### Which crystal to pick among crystals of space group C2 that contain nitrogen for a target formation energy

Among 8 crystals of space group C2 that contain nitrogen, the task is to find one with a formation energy of -1.675 eV/atom, within 0.050 eV/atom. Candidates were run with r2SCAN in GPAW 26.7.0, one by one.

Below, each candidate is listed with its volume per atom as found in earlier calculations.

```
candidate     volume per atom (Å³)
Ge3Sn3N8                     12.97
Mg3Zn3Al4N8                  11.21
Ta2Nb4CN2                    13.56
Ta3NbN4                      10.80
ZrHfTi2Nb2N6                 10.74
AlIn3As2N2                   19.45
In5As3N2                     22.32
TaNb3N4                      10.82
```

Earlier results for crystals of space group C2 that contain nitrogen show that those with a larger volume per atom mostly have a higher formation energy. This guides the choice of the next candidate. Starting with TaNb3N4, the calculated formation energy is -1.309 eV/atom. Above the target, so the search turns to a smaller volume per atom. For ZrHfTi2Nb2N6, with a volume per atom of 10.74 Å³, the result is -1.652 eV/atom. This crystal is the one we were looking for, so the search stops here.